At which pressure does the mean nearest-neighbour distance of FePd (P4/mmm) come to 2.690 Å, within 0.002 Å? This is answered with calculations in Quantum ESPRESSO 7.5, using PBE. Runs can be carried out at 0, 2.5, 5, 7.5 and 10 GPa and at no other settings.

The first setting tried is 5 GPa. The calculation gives 2.666 Å. The last value was too low. It is known that pressure usually brings the atoms closer together. We therefore try 2.5 GPa. With this setting the result is 2.678 Å. A linear estimate from the last two runs puts the target near 0.0 GPa. The closest setting that can be used is 0 GPa. The run there gives 2.691 Å. The search is complete. At 0 GPa the result is 2.691 Å, close enough to 2.690 Å.